**Searching crystals of space group P3m1 for a chosen maximum atomic spin moment**

Here we look for a crystal with a maximum atomic spin moment of 4.6 μB, within 0.2 μB, among 10 crystals of space group P3m1. One candidate at a time is calculated with LDA using CP2K. Before these calculations, the crystal structures had been relaxed with PBEsol. The table below collects the density of states near the Fermi level for all candidates, known from earlier calculations.

| candidate | DOS within 0.2 eV of the Fermi level (states/eV per atom) |
|---|---|
| TiAlN2 | 0.581 |
| CoCu2Ag | 1.319 |
| MnHgTeSe | 0.111 |
| MnCoNi | 1.693 |
| CrFeAsP | 1.331 |
| MnSiSb2 | 0.453 |
| MnFeCo | 1.432 |
| ZrCrCN | 0.934 |
| MnNiSbI | 0.552 |
| MnCrAsP | 0.770 |

Here a trend helps: among crystals of space group P3m1, a higher density of states near the Fermi level mostly goes with a smaller maximum atomic spin moment, according to earlier results. This guides which candidate to try next. As a first try, CoCu2Ag gives 0.0 μB. Because the result is too low, we choose MnSiSb2, whose density of states near the Fermi level of 0.453 states/eV per atom is lower. Its result is 4.0 μB. That falls short, so the next candidate is MnHgTeSe, with a lower density of states near the Fermi level of 0.111 states/eV per atom. Its result is 4.7 μB. Here we have found the crystal we wanted, after three runs.